Tuning the volume per atom of GaInO3 (R-3) by biaxial strain in the (0001) plane

The task is to locate the biaxial strain in the (0001) plane for which the volume per atom of GaInO3 (R-3) equals 10.811 Å³, with a tolerance of 0.030 Å³. All runs use PET-MAD-S 1.6 in UPET. Runs can be carried out at -2.4, -1.2, 0, +1.2 and +2.4 %, and at no other settings.

At 0 %, the initial calculation yields 11.128 Å³. Given that stretching a crystal usually gives it more volume, and that the present value is too high, the setting -1.2 % follows. Its result is 10.971 Å³.

From a straight line through the latest two points, the target is expected at about -2.4 %. The next run therefore uses -2.4 %, the closest available setting, and yields 10.815 Å³. This lies within the tolerance, and the search ends.